Candidates from a set of 10 films that contain zinc are calculated in turn, with PBE in GPAW, until one has a band gap within 0.05 eV of 1.05 eV.

The mean nearest-neighbour distance of each candidate is known from earlier calculations and is listed below.

```
candidate	crystal structure	film	mean nearest-neighbour distance (Å)
ZnGeAsP(11-20)	R3m	8.0 Å	2.3831
ZnCdO2(11-20)	R3m	5.1 Å	1.9645
ZnSe2(110)	Pa-3	4.5 Å	2.4272
ZnS(10-10)	P6_3mc	6.7 Å	2.2595
LiZn(111)	Fd-3m	10.7 Å	2.6174
SrZnPdSi2(100)	I-4m2	8.5 Å	2.5998
ZnHgSe2(10-10)	P6_3mc	11.0 Å	2.4977
BaZnPF(100)	P4/nmm	8.3 Å	2.4847
Mg2Zn(001)	–	10 Å, Mg at the surface	2.9282
BaZn2(001)	Imma	8.2 Å	2.8211
```

In earlier results for films that contain zinc, the mean nearest-neighbour distance and the band gap mostly move in opposite directions: a larger mean nearest-neighbour distance comes with a smaller band gap. The search uses this.

The calculation for ZnGeAsP(11-20), the first candidate, yields 0.27 eV. This is too low, so a crystal with a smaller mean nearest-neighbour distance is next: ZnCdO2(11-20), with 1.9645 Å. It gives 1.08 eV. The result matches the target of 1.05 eV within the tolerance. This crystal is the one looked for.